Finding the share of Mo replaced by Nb that gives Mo (bcc) a set volume per atom

The task was to find the share of Mo replaced by Nb that brought the volume per atom of Mo (bcc) to 17.0 Å³, within 0.1 Å³. Calculations were done with SevenNet-l3i5 in SevenNet. Runs were possible only at 0, 25, 50, 75 and 100 %.

A first run at 25 % gave 16.5 Å³.

The value was below the target, and the direction was not yet known, so we tried 0 % next. This gave 15.9 Å³.

A linear estimate from the last two runs put the target near 46 %, so we ran at 50 %, the closest setting available. It gave 17.1 Å³.

It was within the tolerance, so the search stopped there.